The task is to identify, from 9 crystals that contain nickel, a crystal whose density equals 7.678 g/cm³ within 0.100 g/cm³. I proceed candidate by candidate, calculating the density with PBEsol in VASP 6.6.1.

The candidates and their known mean atomic masses are as follows.

```
candidate	mean atomic mass (u)
Mn3NiN (P4/mmm)	47.50
Zr3TiNi4Sn4 (P-43m)	85.93
ZnInNiBi (P3m1)	111.97
Y2MnNiPb2 (P-4m2)	117.64
LuZnInNi (F-43m)	103.47
V4Ni4Si3Ge (Pm)	49.62
Ni2Si (P-62m)	48.49
NbAl2Ni (I4/mmm)	51.39
GaNi6Si2 (P-62m)	53.12
```

In earlier results for crystals that contain nickel, the mean atomic mass and the density have mostly risen together, a higher mean atomic mass going with a higher density. I follow this trend in picking the next candidate.

The search starts with Y2MnNiPb2. Its density is 8.755 g/cm³.

This is too high, so I turned to a crystal with a lower mean atomic mass: Zr3TiNi4Sn4, whose mean atomic mass is 85.93 u. It gives 7.829 g/cm³.

Since the value exceeds the target, the next candidate should have a lower mean atomic mass. I chose GaNi6Si2 (53.12 u) and obtained 8.087 g/cm³.

With GaNi6Si2 the value went the wrong way, against the expected tendency. Clearly the mean atomic mass does not settle the matter alone, and the search goes on. Since the value exceeds the target, the next candidate should have a lower mean atomic mass. I chose Mn3NiN (47.50 u) and obtained 7.743 g/cm³.

This is the crystal I was looking for, so the search ends here, after four runs.